This entry seeks, among 13 crystals that contain oxygen, one with an effective hole mass of 2.67 mₑ, within 0.07 mₑ. The effective hole mass is calculated for one candidate at a time with SCAN in GPAW. The geometries used here come from an earlier relaxation with PBEsol. Below, the minimum direct gap of each candidate is given as found in earlier calculations.

```
candidate           minimum direct gap (eV)
LaScO3 (P3m1)                           4.2
Zr3Ti2O10 (C2/m)                        3.0
Si3GeO8 (C2)                            5.5
NbInO4 (C2/m)                           4.3
NaLiTa2O6 (R3)                          3.8
ZrTiGe2O6 (P4mm)                        3.0
Sc2InBiO6 (Cm)                          3.0
MgAs2O6 (P4_2/mnm)                      1.1
ZrHfGe2O8 (I-4m2)                       5.0
HfTiPb2O6 (P4mm)                        2.4
MgSb2O6 (P4_2/mnm)                      1.9
YTaO4 (Cmmm)                            3.2
SnSiO4 (Cmmm)                           2.9
```

In earlier results for crystals that contain oxygen, crystals whose minimum direct gap is larger mostly had a larger effective hole mass. The search follows this rule within the family.

1. For NaLiTa2O6, the first candidate, the calculation gives 2.35 mₑ.
2. Since the result falls short of the target, NbInO4 follows, its minimum direct gap being larger at 4.3 eV. The result is 2.71 mₑ.

With this result, the crystal sought has been found, and the search stops after two runs.